The goal is the biaxial strain in the (100) plane that brings the band gap of Mg2SiSnAs4 (I-4) to 1.103 eV, with a tolerance of 0.010 eV. The runs use BLYP+D3(BJ) in SIESTA. Before these calculations, we relax all crystal structures with HSE06. Only the settings -2, -1, 0, +1 and +2 % are available for runs.

We start at 0 % and obtain 1.153 eV. The value lies above the target. A single run gives no direction, so we try +1 % next and obtain 1.099 eV. The result matches the target of 1.103 eV within the tolerance, and the search stops after two runs. Interpolating between the runs puts exactly 1.103 eV at about +0.93 %.